**Finding the strain along [110] under uniaxial stress that gives ScF3 (ReO3 type) a chosen volume per atom**

Our task is to find the strain along [110] under uniaxial stress at which ScF3 (ReO3 type) has a volume per atom of 16.784 Å³, within 0.008 Å³. Calculations with MACE-MPA-0, run in MACE, will answer it. We can carry out runs at -3, -2, -1 and 0 % and at no other settings.

Our first calculation is made at −2 %. It gives 16.841 Å³.
So far the value is too high. Physics gives a clear hint here: stretching a crystal usually gives it more volume. Following that hint, we move to −3 % and obtain 16.788 Å³.
The run at −3 %, with 16.788 Å³, meets the target, and we stop after two runs.